The target is a minimum direct gap of 1.9 eV, with a tolerance of 0.2 eV. There are 13 crystals that contain silicon to choose from. We calculate them one at a time, with PBEsol in VASP.

Before we start, let us look at what is known. Earlier calculations provide the formation energy of each candidate. The table lists them.

```
candidate,structure,formation energy (eV/atom)
AlAgSiS4,I-4,-0.7222
Si2N2O,Cmc2_1,-1.7712
SiGe5,P2_1,0.1192
SiO2,P2_13,-2.8813
SiPbC2,P6_3mc,0.8239
ZrSiSe4,I4_1/amd,-0.7638
LuSiO,R-3m,-2.2065
SiGe2PbO8,Pmmm,-1.5994
Hf2SiGeO8,I-4,-3.0028
GaCuSi2O6,C2/c,-2.2033
HfSiGe2O8,I-4,-2.3146
Li2SiO3,Cmc2_1,-2.6164
ZrSi2GeO8,Cm,-2.5309
```

The formation energy is a good guide here. For crystals that contain silicon, earlier results show that a higher formation energy mostly means a smaller minimum direct gap. We choose candidates with this in mind. Let us begin with LuSiO. Its minimum direct gap is 1.0 eV. The value lies below the target. The next candidate should have a lower formation energy. Li2SiO3 has -2.6164 eV/atom, and it gives 5.5 eV. A linear estimate from the last two results places the target near a formation energy of -2.2885 eV/atom. The closest remaining candidate is HfSiGe2O8, at -2.3146 eV/atom, giving 1.9 eV. Here we have found the crystal we were looking for. No more candidates need checking.